Strain along [001] under uniaxial stress as a control on the uniaxial stress of GaIn5As5N (Cm)

Using PET-OMat-S in UPET, we searched for the strain along [001] under uniaxial stress giving a uniaxial stress of -0.4 GPa for GaIn5As5N (Cm), to within 0.1 GPa. Only the settings -1.5, -0.75, +0.75 and +1.5 % were accessible to the calculations.

The first run, at +0.75 %, gave 0.5 GPa. -0.75 % came next and gave -0.4 GPa. It was chosen because the value had been too high and more stretching needs more tensile stress. It was within the tolerance, so the search stopped there.